Which of 15 crystals of space group Fd-3m has a maximum zone-centre phonon frequency without LO shift of 187 cm⁻¹, within 30 cm⁻¹? The maximum zone-centre phonon frequency without LO shift is calculated with r2SCAN in the unnamed code for one candidate at a time. The following table reports the volume per atom of each candidate from earlier calculations.

\begin{tabular}{lr}
\hline
candidate & volume per atom (Å³) \\
\hline
AgPO3 & 9.671 \\
LiGa & 14.681 \\
La2Ti2O7 & 12.884 \\
Zr3N4 & 13.626 \\
Hf3N4 & 13.201 \\
Ge3N4 & 9.901 \\
Si3N4 & 8.249 \\
HfS2 & 23.151 \\
LiReO4 & 13.594 \\
V2C & 10.934 \\
Ga3Te4 & 28.835 \\
NaIn & 24.586 \\
In3Te4 & 34.461 \\
NaTe2O6 & 15.440 \\
Sn3N4 & 13.178 \\
\hline
\end{tabular}

Among crystals of space group Fd-3m, a larger volume per atom mostly goes with a smaller value of maximum zone-centre phonon frequency without LO shift, according to earlier results. The search makes use of this.

Starting with La2Ti2O7, the maximum zone-centre phonon frequency without LO shift is found to be 716 cm⁻¹. Too high a value calls for a larger volume per atom, so NaIn (24.586 Å³) follows. It gives 176 cm⁻¹. With this result the search for a crystal matching 187 cm⁻¹ is complete.